Screening of films with (11-20) faces for a chosen electron affinity

Target: an electron affinity of 2.94 eV, within 0.10 eV. Candidates: 15 films with (11-20) faces. Each is calculated in turn with PBEsol+D3(BJ) in GPAW. Before these calculations, all structures were relaxed with r2SCAN.

Known values of the band gap from earlier calculations are listed for all candidates.

```
candidate        crystal structure    film  band gap (eV)
Ga2AsN(11-20)                 P3m1   3.6 Å           2.11
CdHgSeS(11-20)                P3m1   8.5 Å           1.23
Al2InP3(11-20)                P3m1   8.0 Å           1.42
Cs2O(11-20)                   R-3m  18.6 Å           0.85
MgHg2S3(11-20)                P3m1   4.1 Å           1.93
ZnCdSe2(11-20)                P3m1   8.2 Å           1.72
AlBN2(11-20)                  P3m1   8.6 Å           2.80
GePb2C(11-20)                  R3m   4.0 Å           0.50
InBP2(11-20)                   R3m   7.3 Å           0.60
Zn2TeSe(11-20)                P3m1   4.2 Å           2.72
GaInSbP(11-20)                P3m1   8.4 Å           0.98
MgBeSe2(11-20)                P3m1   9.7 Å           2.86
ZnHgTeSe(11-20)               P3m1   6.5 Å           1.37
Cs3BrCl2(11-20)              P-3m1   9.9 Å           3.92
CdSe(11-20)               wurtzite   8.6 Å           1.57
```

Among films with (11-20) faces, a larger band gap mostly goes with a smaller electron affinity. Earlier results show this. The search uses it as a guide. The search starts with Zn2TeSe(11-20). The calculated electron affinity is 3.11 eV. The value lies above the target. So the next candidate should have a larger band gap. MgBeSe2(11-20) is chosen, at 2.86 eV. Its result is 2.96 eV. The condition is fulfilled by this crystal. No further candidates are examined.